Calculations with vdW-DF-cx, performed in SIESTA 5.4.2, are used to determine the biaxial strain in the (001) plane at which La3Si2N3O4 (Immm) attains an effective hole mass of 1.94 mₑ, to within 0.04 mₑ. The set of settings at which calculations were possible is limited to 0, +0.75, +1.5 and +2.25 %.

The starting point is 0 %, for which the calculation returns 0.97 mₑ. A value that is too low at an extreme setting leaves only one direction open. Accordingly, +0.75 % was examined next, and it gave 1.69 mₑ.

The direction was correct but the step too small. A further run at +2.25 % yields 1.91 mₑ. Since this agrees with the target of 1.94 mₑ to within the tolerance, the search concludes after three runs.